The aim is to find the pressure at which the lattice parameter c of Ti5TlSe8 (C2/m) reaches 9.0592 Å, within 0.0090 Å, using PBE calculations in the unnamed code. Runs are possible only at the following settings: 0, 1, 2 and 3 GPa.

The search begins at 1 GPa, which gives 9.1690 Å.

So far the result is too high. It is known that pressure usually shortens the lattice parameters. Following this, the search moves to 2 GPa and obtains 9.1075 Å.

From the last two runs, a straight line puts the target at about 2.8 GPa. Closest to that is 3 GPa, with a result of 9.0531 Å.

This lies within the tolerance, so the search ends here.